Here we search 12 crystals that contain cadmium for a maximum zone-centre phonon frequency without LO shift of 397 cm⁻¹, to within 20 cm⁻¹. Each candidate is calculated in turn with PBEsol, using Quantum ESPRESSO. Here is the volume per atom for each candidate, taken from earlier calculations.

```
candidate          volume per atom (Å³)
CdCl2 (Pnnm)                       24.4
CrCdO4 (I4_1/amd)                  12.9
Zn2CdHgTe4 (Cm)                    31.1
Mg2CdS3 (I-4m2)                    23.3
Zn2Cd2SeS3 (P3m1)                  22.7
Sc2CdO4 (spinel)                   12.8
CdF2 (P6_222)                      31.7
Cd6SeS5 (P3m1)                     25.4
ZnCd2SeS2 (Imm2)                   23.9
Al2CdPd (Heusler)                  16.1
CdF2 (P3_121)                      13.0
Cd3HgSeS3 (P3m1)                   25.8
```

Previous results for crystals that contain cadmium point to a simple pattern. Where the volume per atom is larger, the maximum zone-centre phonon frequency without LO shift is mostly lower, and the search follows that.

First up is Mg2CdS3, which gives 368 cm⁻¹. That is too low, so a crystal with a smaller volume per atom is next: Zn2Cd2SeS3, whose volume per atom is 22.7 Å³. It gives 332 cm⁻¹. The result for Zn2Cd2SeS3 moved away from the target, against the rule of thumb, so volume per atom is not all that counts. The search goes on. Since the value falls short, we turn to Al2CdPd, with a smaller volume per atom of 16.1 Å³. The result is 212 cm⁻¹. Here the rule of thumb fails: Al2CdPd lands further from the target. Volume per atom is clearly only part of the picture. The search continues. Since the value falls short, we turn to CrCdO4, with a smaller volume per atom of 12.9 Å³. The result is 921 cm⁻¹. That is too high, so a crystal with a larger volume per atom is next: CdF2 (P3_121), whose volume per atom is 13.0 Å³. It gives 396 cm⁻¹. This crystal fits the target, and the search ends here.